**Search over biaxial strain in the (110) plane for the target mean nearest-neighbour distance of FePd3 (Cu3Au type)**

This memo records a search for the biaxial strain in the (110) plane at which FePd3 (Cu3Au type) has a mean nearest-neighbour distance of 2.6622 Å, within 0.0020 Å, using PBEsol in GPAW 26.7.0. Only the settings 0, +0.8, +1.6 and +2.4 % can be run.

At 0 %, the first result is 2.7098 Å.

The first run used an end setting of the range and the result was too high. Only settings on one side remain. The next run uses +0.8 %, which gives 2.6926 Å.

Drawing a straight line through the last two points puts the target near +2.21 %. The run at +2.4 %, the closest available setting, gives 2.6629 Å.

This satisfies the tolerance, so no further runs are needed. Total: three runs.